The question is at which thickness of a film with (11-20) faces the minimum direct gap of Al2AsP (R3m) reaches 2.181 eV, within 0.040 eV. Calculations with PBEsol in GPAW 26.7.0 are used to answer it. Runs can be carried out at 3.9, 7.9, 11.8 and 15.8 Å, and at no other setting.

Starting at 7.9 Å, the calculation returns 1.512 eV. This value is too low. One run does not show which way to move, so a second run is made at 3.9 Å. It gives 2.180 eV. This result is within the tolerance. No further run is needed.